# Finding the right share of Li replaced by Ag for a target Drude plasma energy in Li (Cmcm)

For Li (Cmcm), I searched for the share of Li replaced by Ag that sets its Drude plasma energy to 8.9 eV, within 0.1 eV, using PBE in VASP 6.6.1. The settings available to me were limited to 0, 50, 75 and 100 %.

My first run, at 50 %, gives 6.7 eV. That is too low, and one run does not tell me which way to go, so I tried 0 % next. It gives 6.5 eV. Since that went the wrong way, I switched to 75 % on the other side, which gives 7.6 eV. The last step helped but was not enough. Going on to 100 %, I obtained 8.9 eV. That result lies within the tolerance, so four runs were all it took.